**Minimum direct gap of AlCuSe2 (I-42d) as a function of biaxial strain in the (100) plane**

For AlCuSe2 (I-42d), the biaxial strain in the (100) plane is varied until the minimum direct gap reaches 6.745 eV, within 0.008 eV. Each value comes from ωB97X in VASP. Structure relaxation was done earlier, with r2SCAN. The calculations can be run at -2, -1, 0, +1 and +2 % and at no other settings.

Starting at 0 %, the result is 6.785 eV. That is too high, and one run does not show which way to go, so a second run is made at +2 %. It gives 6.695 eV. The last two runs, joined by a straight line, point to about +0.9 %. The closest setting we can use is +1 %, giving 6.745 eV. This meets the target of 6.745 eV within tolerance, and the search ends after three runs in total.

All runs from this page are collected below in the order they were carried out.

```
strain (%)	minimum direct gap (eV)
0	6.785
2	6.695
1	6.745
```